Mean nearest-neighbour distance of YMn6Ge2Sn4 (P6/mmm) as a function of share of Sn replaced by Si

We want to know the share of Sn replaced by Si at which YMn6Ge2Sn4 (P6/mmm) has a mean nearest-neighbour distance of 2.66 Å, to within 0.01 Å. The runs below were done with PBE in VASP. Calculations are available only at the following settings: 0, 25, 50, 75 and 100 %.

Starting at 50 %, we obtain 2.60 Å. The result is below the target. A single run does not tell us the direction, so a second one follows at 75 %, giving 2.54 Å. The last two runs, joined by a straight line, point to about 25 %. The nearest available setting is 25 %. It gives 2.62 Å. The last step went the right way but not far enough, so the next run is at 0 %, further on. It gives 2.65 Å. This is within the tolerance, so the search stops here.